Which of 12 crystals that contain nitrogen had a minimum direct gap of 1.02 eV, to within 0.09 eV, was determined by calculating one candidate at a time with AM05 in SIESTA 5.4.2. Values of the mean nearest-neighbour distance, taken from earlier calculations, were available for all candidates and are listed below.

| candidate | structure | mean nearest-neighbour distance (Å) |
|---|---|---|
| YN | P6_3/mmc | 2.31 |
| LiZnN | half-Heusler | 2.11 |
| YAlN2 | P3m1 | 2.01 |
| CdCN2 | R-3m | 1.53 |
| ScN | P6_3/mmc | 2.14 |
| Sc2AlGaN4 | I-4 | 1.97 |
| Mg4AsNCl2 | I-4m2 | 2.38 |
| Rb2PNO6 | Pm | 1.68 |
| ScAl2N3 | P3m1 | 1.93 |
| AlGaIn2N4 | I-4 | 1.98 |
| NbNO | I4_1md | 1.94 |
| LaN | P6_3/mmc | 2.48 |

Since earlier results for crystals that contain nitrogen had mostly paired a larger mean nearest-neighbour distance with a smaller minimum direct gap, this relation was used to pick the next candidate. The first candidate, YAlN2, gave a minimum direct gap of 2.54 eV. Since the value was above the target, the search moved to a larger mean nearest-neighbour distance with LaN, at 2.48 Å, which gave 0.28 eV. A straight line through the last two results put the target at a mean nearest-neighbour distance of about 2.33 Å. Of the remaining candidates, YN (2.31 Å) came nearest and gave 0.85 eV. Since the value was below the target, the search moved to a smaller mean nearest-neighbour distance with ScN, at 2.14 Å, which gave 1.05 eV. This crystal met the tolerance, and the search stopped after four runs.